The biaxial strain in the (11-20) plane that brings Zn5CdSeS5 (P3m1) to a chosen minimum direct gap

This search looks for the biaxial strain in the (11-20) plane that gives Zn5CdSeS5 (P3m1) a minimum direct gap of 1.19 eV, within 0.02 eV. Each run is a calculation with PBE+D3 in SIESTA. The calculations could be run only at -2, -1, 0, +1 and +2 %.

We start at 0 %. The result is 1.47 eV. The value is too high. One run cannot tell us the direction, so we try +1 % next. The result is 1.33 eV.

The last two runs define a straight line. It hits the target at roughly +2.0 %. At +2 %, the nearest setting, the value is 1.19 eV. The value falls within the tolerance. With three runs, the search is complete.